**Search of crystals that contain germanium for a given band gap**

The 13 crystals that contain germanium are searched for a band gap of 4.7 eV, within 0.2 eV, by calculating one candidate at a time with HSE06 in the unnamed plane-wave code. All calculations use structures relaxed earlier with r2SCAN. The mean atomic mass of each candidate is already known:

```
candidate	structure	mean atomic mass (u)
Si3GeO8	Cmmm	23.74
Sr2SiGeN4	I-4	41.50
HfGe3O8	Immm	43.70
Sc2GeS	R-3m	48.65
BaAg2Ge2	I4/mmm	99.67
GeSnO4	I4_1md	42.56
ZnGeAsP	P-4	60.98
Ge5SnN8	R-3m	42.42
GeSnTe2	Cm	111.63
Cu2GePbS4	I-4	66.90
ZnGeAsP	I2_12_12_1	60.98
PdGe	Pnma	89.53
TaW2Ge6	C222	109.38
```

Earlier results for crystals that contain germanium show that a higher mean atomic mass mostly goes with a smaller band gap. This guides the choice among the candidates.

The search starts with GeSnO4, whose band gap comes out as 3.1 eV. Too low, hence a lower mean atomic mass. Si3GeO8, at 23.74 u, gives 6.2 eV. A linear estimate from the last two results places the target near a mean atomic mass of 32.85 u. The closest remaining candidate is Sr2SiGeN4, at 41.50 u, giving 4.7 eV. This crystal meets the target 4.7 eV within the tolerance and ends the search after three runs.